To find the biaxial strain in the (001) plane that brings the density of Sr2TiRuO6 (I4/m) to 5.562 g/cm³ (tolerance 0.009 g/cm³), we ran a series of PBE calculations in VASP. Within this study, runs can be made at 0, +0.8, +1.6 and +2.4 % and at no other setting.

Our initial setting of 0 % gives 5.673 g/cm³.
At this stage the result was too high. It is known that stretching a crystal usually lowers its density, so +0.8 % was chosen next, giving 5.616 g/cm³.
Linear estimation from the last two results places the target near +1.56 %, so we ran +1.6 %, which yields 5.557 g/cm³.
No further settings were tried, as this value falls within the tolerance. The search thus required three runs.